To find the share of N replaced by P that brings the volume per atom of BN (zinc blende) to 7.3 Å³ (within 0.3 Å³), I ran a series of PBEsol calculations in ABINIT 10.8.3. Runs are only possible at 0, 25, 50, 75 and 100 %, so I'll stick to those.

At 0 % the first calculation gives 5.9 Å³.

A run at one limit of the range gave a value that is too low. The search can only move inward from there. Next comes 50 %, with a result of 8.6 Å³.

From a linear estimate on the last two runs, the target should be at about 26 %. I went with 25 %, the nearest option, and it gives 7.3 Å³.

This is close enough to 7.3 Å³, so no further runs were needed.